We want the volume per atom of Si3N4 (P31c) to be 10.58 Å³, within 0.02 Å³, and vary the biaxial strain in the (11-20) plane to get there. The calculations use PET-MAD-S 1.6+D3(BJ) in UPET. The available settings are 0, +0.8, +1.6 and +2.4 %. Runs at other values are not possible.

The first run, at +0.8 %, gives 10.46 Å³.

So far the result is too low. From physics we know that stretching a crystal usually gives it more volume. Following that, the next run is at +2.4 %, which gives 10.69 Å³.

The linear estimate from the last two runs is about +1.63 %. The nearest setting that can be used is +1.6 %. It gives 10.58 Å³.

This is within the tolerance, so the search stops here.